Among 8 crystals of space group P4/mmm I want to find one with a maximum zone-centre phonon frequency without LO shift of 280 cm⁻¹, within 20 cm⁻¹. The maximum zone-centre phonon frequency without LO shift is computed with LDA in CP2K for one candidate after another.

Earlier calculations give me the volume per atom for each candidate, as follows.

\begin{tabular}{lr}
\hline
candidate & volume per atom (Å³) \\
\hline
AlCuO2 & 9.99 \\
Cd2TeS & 23.27 \\
InSb & 26.24 \\
TiGa & 14.67 \\
NiAg3 & 14.68 \\
MgPb3O4 & 15.86 \\
TeSe3 & 23.95 \\
Al2CoNi & 11.06 \\
\hline
\end{tabular}

I rely on a pattern seen earlier for crystals of space group P4/mmm: those with a larger volume per atom mostly show a lower maximum zone-centre phonon frequency without LO shift.

For NiAg3, the first candidate, I find 233 cm⁻¹.

The value falls short, so I look for a smaller volume per atom and pick TiGa, at 14.67 Å³. Its result is 281 cm⁻¹.

That is within the tolerance, so this is the crystal I was looking for.